Which of 14 crystals of space group Pmm2 that contain silicon has a maximum zone-centre phonon frequency without LO shift of 418.16 cm⁻¹, within 10.00 cm⁻¹? Candidates were calculated one at a time using PBEsol in the unnamed code. Values of bulk modulus for all candidates, taken from previous calculations, were as follows.

| candidate | bulk modulus (GPa) |
|---|---|
| W2SiC | 263.23 |
| NiIrSi2 | 221.12 |
| VWSiC | 238.59 |
| Ni2PtSi2Ge | 176.45 |
| WMoSiC | 264.23 |
| Ti2TaMoSi4 | 172.19 |
| WMoSiN | 269.89 |
| WMoSiGe | 213.03 |
| Ti2VWSi4 | 174.22 |
| Ti2TaWSi4 | 176.90 |
| Si7Ge | 90.77 |
| NbV2WSi4 | 190.87 |
| LaPt2SiGe | 149.85 |
| NbWSiC | 238.83 |

Earlier results for crystals of space group Pmm2 that contain silicon showed that those with a higher bulk modulus mostly had a higher maximum zone-centre phonon frequency without LO shift. This trend was used to choose the next candidate.

1. The first candidate was Ni2PtSi2Ge, with a maximum zone-centre phonon frequency without LO shift of 433.76 cm⁻¹.
2. To bring the value down, a lower bulk modulus was needed. Ti2VWSi4, at 174.22 GPa, was calculated and returned 434.62 cm⁻¹.
3. The result for Ti2VWSi4 moved away from the target, contrary to the rule of thumb, so the bulk modulus was not all that counted. The search continued. Since the value exceeded the target, Ti2TaMoSi4 was chosen for its lower bulk modulus of 172.19 GPa. The result was 421.59 cm⁻¹.

This crystal satisfied the criterion, and the search was closed.